The question addressed here is which thickness of a film with (11-20) faces gives InBPN (P3m1) a mean nearest-neighbour distance of 1.7548 Å, with a tolerance of 0.0020 Å. The answer is obtained from PBE calculations in the unnamed plane-wave code. The set of admissible settings is restricted to 5.1, 6.8, 8.4 and 10.1 Å.

The search begins at 8.4 Å, where the result is 1.7698 Å. The target has been exceeded. A second point is needed to determine the direction, so a run at 5.1 Å follows, giving 1.7463 Å. The runs at 5.1 Å and 8.4 Å fall on opposite sides of the target. The next run, at 6.8 Å between them, gives 1.7557 Å. The deviation from 1.7548 Å is within the tolerance. The search is therefore complete after three runs.